### In-plane stress of InCuO2 (R-3m) as a function of biaxial strain in the (11-20) plane

For InCuO2 (R-3m), the biaxial strain in the (11-20) plane is sought that gives an in-plane stress of -3.8 GPa to within 0.4 GPa. Each setting is evaluated with SevenNet-l3i5 in SevenNet 0.13.0. Calculations are available only at -1.6, -0.8, +0.8 and +1.6 %, so the question can be answered only for these settings.

Starting at +0.8 %, the calculation returns 1.9 GPa. As the result is too high and more stretching needs more tensile stress, the search moves to -1.6 %. That run gives -4.0 GPa. With this value inside the tolerance, no further runs are needed. From interpolation between the runs, a value of exactly -3.8 GPa is expected at about -1.519 %.